Which of the crystals that contain niobium reaches a given longitudinal speed of sound

Which of 10 crystals that contain niobium has a longitudinal speed of sound of 3.6 km/s, within 0.1 km/s? This is answered by calculating the longitudinal speed of sound of one candidate at a time, with PET-OMAD-S in UPET. For every candidate, the mean atomic mass is already known. It is given in the following table.

```
candidate    structure  mean atomic mass (u)
Zr2NbCN2          P3m1                  52.6
NbW2CN2          P-6m2                  83.4
Ti2Nb2PdSi3       Pmmm                  59.0
Nb6GaSb          P-4m2                  93.6
Nb4C3N           Pm-3m                  52.7
NbW4              R-3m                 165.7
Ta2NbGe6          C222                  99.0
Nb6AlPt           Pm-3                  97.4
TaNbMo2As8          Cm                  88.8
TaNbBi2             Pc                 173.0
```

Among crystals that contain niobium, earlier results suggest that the longitudinal speed of sound mostly falls as the mean atomic mass rises. The search uses this to choose the next candidate.

For the first candidate, Nb6AlPt, the calculation gives 5.1 km/s.

The last result is too high, so a crystal with a higher mean atomic mass is next: NbW4, whose mean atomic mass is 165.7 u. It gives 4.8 km/s.

That is above the target. The next candidate therefore has a higher mean atomic mass: TaNbBi2, at 173.0 u, which gives 3.7 km/s.

The search stops here, since this crystal is the one that was looked for.